Locating the pressure that yields a desired mean nearest-neighbour distance for Mo4Te4Se3S (Cm)

At which pressure does the mean nearest-neighbour distance of Mo4Te4Se3S (Cm) reach 2.5621 Å, within 0.0020 Å? We answer this with rev-vdW-DF2 calculations in VASP. No setting other than 0, 2, 4, 6 and 8 GPa can be sampled.

Starting from 0 GPa, the calculation gives 2.5723 Å. 2 GPa is chosen next because the value is too high and pressure usually brings the atoms closer together. This run gives 2.5633 Å. No further adjustment is required, as this result meets the tolerance.